### Determination of the share of As replaced by P that yields a target bulk modulus in AlGaIn2As4 (Cm)

At which share of As replaced by P does the bulk modulus of AlGaIn2As4 (Cm) come to 65.42 GPa, within 0.70 GPa? This is determined from PBEsol calculations carried out in the unnamed plane-wave code. Runs can be performed at 0, 25, 75 and 100 % and at no other settings.

At 75 %, the first calculation yields 72.24 GPa. The first result lies above the target, but the direction in which to proceed cannot be inferred from one run. At 100 %, the value is 75.66 GPa.

A straight line through the last two runs reaches the target at about 25 %. The nearest available setting, 25 %, gives 65.53 GPa. The target, 65.42 GPa, is thus reached within the tolerance after three runs.